The question was which of 11 crystals that contain nickel had a density of 9.861 g/cm³, within 0.300 g/cm³. It was answered by PBEsol calculations in VASP 6.6.1, one candidate after another.

Known values of mean atomic mass for the candidates are listed below.

```
candidate          structure  mean atomic mass (u)
ZrTa2NiSi4                Pm                    78
Al4NiRh3               Im-3m                    59
NiSe2                   Pa-3                    72
Mn3Ni2Pt                Cmmm                    80
Al2Ni              CdI2 type                    38
NiCu3Pt2                  Cm                   107
FeNiPt2                 Pmm2                   126
CoNiPd2                   Cm                    83
NbVNi6                  Pmm2                    62
NdNiO3      cubic perovskite                    50
CsLaNi4As4              C2/m                    81
```

Earlier results for crystals that contain nickel showed that those with a higher mean atomic mass mostly had a higher density. This guided the choice of candidates. The first candidate was CsLaNi4As4, with a density of 7.069 g/cm³. The value fell short of the target, so the search moved to a higher mean atomic mass, taking NiCu3Pt2 (107 u). It gave 14.142 g/cm³. A linear estimate from the last two results placed the target near a mean atomic mass of 91 u. The closest remaining candidate was CoNiPd2, at 83 u, which gave 10.860 g/cm³. The search closed without a result. From the values obtained and the rule that guided the choice of candidates, the mean atomic mass sought lay between 81 u and 83 u. Of the candidates still untried, none fell between these limits. Among the crystals computed, CoNiPd2 was closest, at 10.860 g/cm³.